Search among 14 crystals that contain lead for a formation energy of -2.5971 eV/atom (tolerance 0.1000 eV/atom). Each candidate run separately, MACE-MPA-0 in MACE 0.3.16.

Earlier calculations give the following mean nearest-neighbour distance for the candidates.

| candidate | structure | mean nearest-neighbour distance (Å) |
|---|---|---|
| PbGeO3 | cubic perovskite | 2.12 |
| La2PbO4 | Cmcm | 2.40 |
| ZnCoCu4Pb2Se8 | Amm2 | 2.44 |
| K4PbO4 | P-1 | 2.38 |
| CdPb3 | Cu3Au type | 3.48 |
| HfNbPb2O6 | P4/mmm | 2.23 |
| HgPbSe2 | P3m1 | 2.81 |
| TiSiPb2O6 | Fm-3m | 2.05 |
| SiSn2Pb | R3m | 2.68 |
| ZrHfTi2Pb4O12 | Imm2 | 2.04 |
| Pb4TeS3 | C2/m | 3.04 |
| SrZrRuPbO6 | I-4 | 2.15 |
| HfSnPb3O7 | I4mm | 2.18 |
| Si2Ge2PbC | Imm2 | 2.24 |

Guide for the search: in earlier results for crystals that contain lead, formation energy mostly rises with mean nearest-neighbour distance, a larger mean nearest-neighbour distance going with a higher formation energy.

1. First candidate: SrZrRuPbO6. Formation energy: -2.2558 eV/atom.
2. Too high, so the search moves to a smaller mean nearest-neighbour distance. ZrHfTi2Pb4O12, with 2.04 Å, gives -2.5502 eV/atom.

Accepted as the crystal looked for. Total: two runs.